The question is at which number of layers the minimum direct gap of SnF4 (I4/mmm) reaches 6.08 eV, within 0.04 eV. I answered it with calculations using HSE06@PBE in GPAW 26.7.0. For the structures themselves, a prior relaxation with r2SCAN+D3(BJ) was used. As for the grid, it covers 1, 2, 3 and 4 layers and nothing in between, since no other settings could be run.

Starting at 1 layer, the result is 6.79 eV. With the first run at the end of the range already too high, the search could only move one way. Running 3 layers gave 6.05 eV. That matches 6.08 eV within tolerance, so the search is done.